At which thickness of a film with (11-20) faces does the minimum direct gap of Al2PN (P3m1) reach 1.404 eV, within 0.030 eV? r2SCAN calculations in GPAW answer this. No setting other than 5.2, 7, 8.7 and 10.5 Å can be run.

At 5.2 Å, the first result is 2.045 eV.

The first run used an end setting of the range and its result was too high, so only settings on one side remain. The next is 8.7 Å, which gives 1.554 eV.

The value moved toward the target without reaching it. Going further, to 10.5 Å, gives 1.420 eV.

That meets the target 1.404 eV within the tolerance. Search complete after three runs.